The task here is to find the strain along [001] under uniaxial stress at which MgGeN2 (Pna2_1) has a volume per atom of 12.050 Å³, allowing 0.010 Å³ either way. The calculations use SevenNet-l3i5 in SevenNet 0.13.0. The settings at which I am able to carry out runs are -1.5, -0.75, 0, +0.75 and +1.5 %.

I begin at 0 %, which gives 12.095 Å³. My result is too high at this point. Since stretching a crystal usually gives it more volume, the next setting should be -0.75 %. It gives 12.044 Å³. With this I have reached 12.050 Å³ within the tolerance, after two runs in all.